We want the density of La2NiSiS6 (P4/mmm) to be 5.46 g/cm³, give or take 0.03 g/cm³. The setting we change is the pressure. Each run is a PET-OMat-S calculation in UPET 0.3.1. Only a fixed set of settings can be run: 0, 5, 10 and 15 GPa.

We start at 5 GPa. The result is 5.05 g/cm³. The last value was too low. Since pressure raises the density, the right move is toward 10 GPa. The result there is 5.27 g/cm³. A straight line through the last two runs reaches the target at about 14.3 GPa. The nearest available setting is 15 GPa. It gives 5.46 g/cm³. That is within the tolerance, so the search stops here.